At which share of Cd replaced by Zn does CdSe (zinc blende) reach a mean nearest-neighbour distance of 2.546 Å, within 0.010 Å? We settle this with PBE calculations done in GPAW. We can run the calculation at 0, 25, 50, 75 and 100 %, but not at settings between these values.

The first run, at 100 %, gives 2.481 Å. The first run already used the setting at the end of the range, and its value came out too low. Only settings on one side remain, so the next run used 75 %, which gave 2.514 Å. Drawing a straight line through the last two results puts the target at roughly 51 %. The next run was therefore at 50 %, the nearest available setting, and gives 2.542 Å. That meets the target of 2.546 Å within the tolerance, which ends the search after three runs.

The following table gives every run from this report, listed in the order in which it was done.

```
share replaced (%)	mean nearest-neighbour distance (Å)
100	2.481
75	2.514
50	2.542
```